The question is which of 9 crystals of space group P6_3mc has a minimum optical phonon frequency of 33 cm⁻¹, within 1 cm⁻¹. I calculated the minimum optical phonon frequency for one candidate at a time, with Stillinger-Weber in LAMMPS.

I looked up the volume per atom for each candidate in earlier calculations. The table below lists them.

| candidate | volume per atom (Å³) |
|---|---|
| HgZnTe2 | 30.883 |
| Zn3Te2Se | 26.482 |
| Cd2SeS | 26.230 |
| ZnCdSe2 | 25.079 |
| Zn2SeS | 21.425 |
| Zn2TeS | 24.279 |
| Zn2CdTe3 | 30.130 |
| Zn2HgTe3 | 30.041 |
| Hg2SeS | 26.575 |

For crystals of space group P6_3mc, earlier results link the two properties in opposite directions. Those with a larger volume per atom mostly have a lower minimum optical phonon frequency. I picked candidates on that basis.

1. HgZnTe2 came first. Its minimum optical phonon frequency is 26 cm⁻¹.
2. The result is below the target. I moved to a crystal with a smaller volume per atom, Zn2HgTe3 with 30.041 Å³. It comes out at 21 cm⁻¹.
3. The rule of thumb doesn't hold for Zn2HgTe3. Its result moved away from the target, so volume per atom is not the whole story. As the result falls short of the target, Hg2SeS, with a smaller volume per atom of 26.575 Å³, is calculated next and gives 33 cm⁻¹.

So this is the crystal that meets 33 cm⁻¹.